At what biaxial strain in the (11-20) plane does the density of MgZnO2 (R-3m) reach 5.238 g/cm³, within 0.010 g/cm³? To be settled by PET-OMAD-S calculations in UPET 0.3.1. Only -1.5, -0.75, 0, +0.75 and +1.5 % can be run, and nothing else is available.

At 0 % the result is 5.296 g/cm³. As the value is too high and stretching a crystal usually lowers its density, the search moves to +1.5 %. This gives 5.186 g/cm³.

Drawing a straight line through the last two points puts the target near +0.79 %. The closest setting on offer is +0.75 %. Result: 5.243 g/cm³. Inside the tolerance, so search finished. Total: three runs.